Here the question is which of 12 crystals that contain titanium gives a minimum direct gap of 1.46 eV. A deviation of 0.08 eV is allowed. The minimum direct gap is calculated candidate by candidate, using PBEsol in GPAW. Each candidate's mean nearest-neighbour distance comes from an earlier calculation. The table gathers these values.

```
candidate          structure  mean nearest-neighbour distance (Å)
TiPtGe          half-Heusler                                2.564
TiSnCl6                Fm-3m                                2.389
Ti2SnPb3O9                Pm                                2.029
NaTi2BiO6              I-42m                                2.052
TiSiO4                P6_3mc                                1.662
BaCaTi2O6               Imm2                                2.023
HfTi2GeO8                 P2                                1.925
TiSi2SnO8              P-4m2                                1.664
KLaTi2O6               I-42m                                2.081
Rb2TiCl6               Fm-3m                                2.595
CaTiO3      cubic perovskite                                2.084
HfTiSe2S2                 C2                                2.323
```

For crystals that contain titanium, earlier results link two properties. When the mean nearest-neighbour distance is larger, the minimum direct gap is mostly smaller. The search follows this trend.

First comes KLaTi2O6. Its result is 1.98 eV. The result is above the target. A crystal with a larger mean nearest-neighbour distance is needed. HfTiSe2S2 has a mean nearest-neighbour distance of 2.323 Å, and it gives 1.66 eV. Draw a straight line through the last two results. It reaches the target near a mean nearest-neighbour distance of 2.474 Å. The closest remaining candidate is TiSnCl6, with 2.389 Å. Its result is 1.46 eV. This crystal meets the target of 1.46 eV. The search is complete.